The strain along [001] under uniaxial stress at which the volume per atom of WSnO5 (Pm) reaches 13.77 Å³, within 0.02 Å³, is sought here by calculations with PBEsol in VASP 6.6.1. The settings considered here are restricted to 0, +1.2, +2.4 and +3.6 %.

Starting at +3.6 %, the calculation gives 14.02 Å³. It is known that stretching a crystal usually gives it more volume. With the current value too high, the calculation was therefore repeated at +1.2 %, which yielded 13.77 Å³. This lies within the tolerance, and the search was concluded after two runs.